Among 14 crystals of three elements, we search for a minimum direct gap of 0.61 eV, with a tolerance of 0.10 eV. The minimum direct gap is calculated for one candidate after another, with r2SCAN in the unnamed plane-wave code. For each candidate, the volume per atom is already known from earlier calculations. The table shows these values.

\begin{tabular}{lr}
\hline
candidate & volume per atom (Å³) \\
\hline
Hf3SnO8 (I-42m) & 11.2 \\
TiSO5 (Pnma) & 13.7 \\
Si2SnO6 (C222) & 16.1 \\
Zn4Se3S (P-6m2) & 22.9 \\
HfNiGe (half-Heusler) & 16.4 \\
MoPb2O5 (C2/m) & 17.5 \\
YNbO4 (C2/m) & 15.3 \\
CdHgS2 (P-4m2) & 25.7 \\
HfGeO4 (P-42\_1m) & 10.9 \\
Al5InAs6 (P3m1) & 23.8 \\
LaScO3 (P3m1) & 13.9 \\
BaMg2As2 (P-3m1) & 27.0 \\
Zr3TiO8 (Amm2) & 11.0 \\
Ge3Sn9O16 (C222) & 15.2 \\
\hline
\end{tabular}

The choice was guided by earlier results for crystals of three elements. In that group, those with a larger volume per atom mostly have a smaller minimum direct gap. First we calculate Zr3TiO8. It gives 3.33 eV. This is too high. So we pick a crystal with a larger volume per atom: Zn4Se3S, with 22.9 Å³. It gives 1.07 eV. A straight line through the last two results puts the target at a volume per atom of about 25.3 Å³. Of the crystals left, CdHgS2 comes closest, at 25.7 Å³. It gives 0.62 eV. This is within the tolerance. So this crystal is the one, found after three runs.